The aim is to find the pressure at which Li (bcc) has a lattice parameter a of 3.397 Å, to within 0.007 Å. Each run uses PBEsol in the unnamed code. Calculations are available only at 0, 0.5, 1 and 2 GPa.

At 1 GPa, the starting point, the result is 3.359 Å. The current result is too low, and pressure usually shortens the lattice parameters. This points to 0 GPa as the next setting. The run there gives 3.433 Å.

A linear estimate from the last two results puts the target near 0.49 GPa. The closest setting available, 0.5 GPa, gives 3.394 Å. The search ends here, after three runs. The result is within the tolerance.